The question here is at which strain along [110] under uniaxial stress the maximum zone-centre phonon frequency without LO shift of GeSnO2 (P4/nmm) reaches 523.5 cm⁻¹, within 0.8 cm⁻¹, and we answer it with rev-vdW-DF2 calculations in VASP 6.6.1. Because runs can only be done at 0, +1, +2 and +3 %, the question has to be settled at one of these settings.

The first run, at +3 %, gives 507.6 cm⁻¹. Since the extreme setting we began with gave a value that was too low, the search could only proceed in one direction. Running +1 % next gave 518.4 cm⁻¹.

A linear estimate based on the last two runs suggests about +0.1 %, so the next run is at 0 %, which comes out at 523.3 cm⁻¹. With that, the result sits within the tolerance of the target, and the search closes after three runs.

The table below lists every run described above, in the order they were carried out.

| strain (%) | max. phonon at Γ, no LO shift (cm⁻¹) |
|---|---|
| 3 | 507.6 |
| 1 | 518.4 |
| 0 | 523.3 |